**Volume per atom of Re (hcp) as a function of pressure**

Calculations with EAM in LAMMPS were used to determine the pressure at which the volume per atom of Re (hcp) reaches 14.61 Å³, within 0.02 Å³. No settings other than 0, 2.5, 5, 7.5 and 10 GPa were considered in the calculations.

The value obtained in the first run, at 0 GPa, is 14.71 Å³. The next run used 2.5 GPa, which gave 14.61 Å³. This setting was chosen on the side indicated by physics, since pressure lowers the volume per atom and the preceding value was too high. This value lies within the tolerance, so the search was concluded after two runs.